A survey of crystals that contain antimony in pursuit of a target minimum direct gap

The task is to find, among 10 crystals that contain antimony, one whose minimum direct gap equals 3.58 eV to within 0.10 eV. Candidates are calculated one after another with revPBE, using FLEUR. Relaxation of the crystal structures preceded these calculations and was carried out with PBEsol.

For each candidate, the mean atomic mass is available in advance, as shown here.

```
candidate  structure  mean atomic mass (u)
Al4Sb3As       I-42m                  68.5
PbSb2O6        P-31m                  60.7
Al2SbP         P-4m2                  51.7
SrSb2O6        P-31m                  47.5
AlSb        wurtzite                  74.4
BaSb2O6        P-31m                  53.0
Li2TaSbO6        R-3                  41.3
Na3Sb          Fm-3m                  47.7
Al2GaSb3        P3m1                  81.5
CaSb2O6        P-31m                  42.2
```

Earlier results for crystals that contain antimony show that those with a higher mean atomic mass mostly have a smaller minimum direct gap, and this guides the choice among the candidates.

The search starts with Al2GaSb3, which gives 0.60 eV.

The result falls short of the target, and the search turns to a lower mean atomic mass. The choice is Al2SbP, at 51.7 u, which yields 0.68 eV.

The last result lies below the target, which points to a crystal with a lower mean atomic mass. Li2TaSbO6, at 41.3 u, produces 3.56 eV.

This crystal fulfils the requirement, and no further candidates need to be examined.